The question here is which of 13 crystals of four elements has a band gap of 1.525 eV to within 0.080 eV. We calculate the band gap candidate by candidate with LDA, using SIESTA. Before the calculations reported here, each structure was relaxed with HSE06.

The mean atomic mass of each candidate is already available, as the following table shows.

| candidate | mean atomic mass (u) |
|---|---|
| Na4P3C4N (Pmm2) | 21 |
| AlGaCu2Te4 (Pc) | 92 |
| CuAg3Sb4S8 (Pm) | 71 |
| AlGaCu2Te4 (I-4) | 92 |
| Mg2AlAgS4 (I-42m) | 39 |
| Ca8Bi3AsO2 (Amm2) | 75 |
| SrGe2PbO6 (R-3m) | 54 |
| Zn2Cd2SeS3 (R3m) | 66 |
| MgSnBiP (I2_12_12_1) | 96 |
| SrCu2SiS4 (I-42m) | 46 |
| Cu3AgSb4S8 (Pm) | 65 |
| CaAl4As4Se (R3m) | 53 |
| Ba2ZrGeO6 (P4/mmm) | 53 |

In earlier results for crystals of four elements, candidates with a higher mean atomic mass mostly had a smaller band gap, so we let the mean atomic mass steer the search.

The search starts with AlGaCu2Te4 (I-4), which gives 0.648 eV. Since the value is too low, the next candidate should have a lower mean atomic mass. We chose Cu3AgSb4S8, with 65 u, and found 0.785 eV. The result falls short of the target, which points to a lower mean atomic mass. We therefore take SrCu2SiS4 (46 u) and obtain 1.527 eV. This is close enough to 1.525 eV to satisfy the tolerance, and we take this crystal as the result.